**The biaxial strain in the (10-10) plane at which NbN (WC type) attains a given volume per atom**

The task is to find the biaxial strain in the (10-10) plane that brings the volume per atom of NbN (WC type) to 10.566 Å³, within 0.020 Å³, with PBE calculations in VASP 6.6.1. No settings other than -2.4, -1.6, -0.8 and 0 % were accessible to the calculations.

A first calculation at 0 % gives 10.928 Å³. The value so far is too high. Since stretching a crystal usually gives it more volume, the next setting is -0.8 %, which gives 10.805 Å³. Drawn through the last two runs, a straight line meets the target at about -2.35 %. The next run is at -2.4 %, the nearest setting, and gives 10.560 Å³. This falls within the tolerance, which concludes the search.